Crystals that contain lanthanum: selection by band gap

Objective: a band gap of 0.8 eV ± 0.2 eV among 11 crystals that contain lanthanum. Method: r2SCAN in VASP 6.6.1, one candidate per run. All structures were first relaxed with PBEsol and then used as input.

The mean atomic mass is already known for all candidates and is listed as follows.

| candidate | mean atomic mass (u) |
|---|---|
| LaSeO (Cmce) | 77.96 |
| La4Se3SO4 (Cm) | 74.05 |
| SrLa3 (Cu3Au type) | 126.09 |
| LaCo5 (P6/mmm) | 72.26 |
| LaYSc2O6 (I-42m) | 41.37 |
| LaYO3 (Pnma) | 55.16 |
| La2ScIn9 (P-3m1) | 113.01 |
| LaBrCl2 (Pm) | 72.43 |
| LaZrCoAu (Amm2) | 121.51 |
| La2ScAlO6 (P-6m2) | 44.58 |
| LaAuSn (P6_3mc) | 151.53 |

Guiding rule, from earlier results for crystals that contain lanthanum: the mean atomic mass and the band gap mostly move in opposite directions, so a higher mean atomic mass points to a smaller band gap.

The first candidate is LaYSc2O6. Its band gap comes out as 3.8 eV. The value exceeds the target. Next is LaSeO, which has a higher mean atomic mass (77.96 u). Result: 0.8 eV. This is the crystal that was looked for, and the search ends.